## Which biaxial strain in the (0001) plane gives BiI3 (P-3) the wanted minimum direct gap

The target was a minimum direct gap of 2.128 eV for BiI3 (P-3), within 0.009 eV, reached by varying the biaxial strain in the (0001) plane. The calculations used LDA in CP2K. All structures were taken from prior relaxations with PBE+D3(BJ). Runs were possible only at 0, +1.2, +2.4 and +3.6 %.

Run 1 was made at 0 % and gave 2.306 eV. Since the opening run sat at the edge of the available settings and came out too high, only one direction was left to search. +1.2 % followed and returned 2.242 eV. From a straight line through the last two points, the target lay at about +3.3 %. A run at the nearest available setting, +3.6 %, returned 2.132 eV. This was close enough to 2.128 eV to end the search. In total it took three runs.